### Screening of crystals that contain tin for a prescribed band gap

Among 11 crystals that contain tin, a crystal with a band gap of 1.32 eV (tolerance 0.10 eV) is sought. Each candidate is calculated separately with PBE in Quantum ESPRESSO.

Each candidate is listed with its mean atomic mass, which does not need to be calculated.

```
candidate	structure	mean atomic mass (u)
SnSiO4	F222	35.13
Sn3PbO8	Cmmm	57.61
Ni2CuSn	P4/mmm	74.91
BaSrHfSnO6	Pmmm	61.81
GaInSnO5	P2/m	47.91
ZnCd2SnO4	Pmm2	59.11
SrTi2SnO6	P4/mmm	39.81
Sn3As4	P6_3/m	93.69
SrHfTiSnO6	F-43m	52.87
CuAuSnBi	P2/m	147.05
NiSnPF	P4/mmm	56.84
```

Selection rule, valid for crystals that contain tin: a higher mean atomic mass mostly indicates a smaller band gap, according to earlier results.

The first candidate is CuAuSnBi. Its band gap is 0.00 eV.

Below target. Selecting a lower mean atomic mass: Sn3As4, mean atomic mass 93.69 u, result 0.00 eV.

The value is too low. ZnCd2SnO4, with its lower mean atomic mass of 59.11 u, is calculated next and yields 0.84 eV.

Linear estimate: target at mean atomic mass ≈ 39.35 u. Nearest remaining candidate: SrTi2SnO6, mean atomic mass 39.81 u. Result: 1.59 eV.

From a linear estimate, the target corresponds to a mean atomic mass near 46.76 u. GaInSnO5, with 47.91 u, is the nearest remaining choice and gives 1.27 eV.

This is the crystal that was looked for. No further candidates are examined.